The aim here is to find the biaxial strain in the (010) plane at which BN (Fmm2) has a minimum direct gap of 4.43 eV, within 0.02 eV. The calculations use PBEsol in GPAW 26.7.0. Before these calculations, all structures had been relaxed with rev-vdW-DF2. We only have calculations at -2.4, -1.2, 0, +1.2 and +2.4 %, so those are the settings to choose from.

We start at −2.4 %, which gives 4.62 eV. An extreme setting was tried first. The value there is too high. Only one direction is left open. Setting 0 % is run next. It yields 4.44 eV. This is close enough to the target of 4.43 eV, and the search ends after two runs.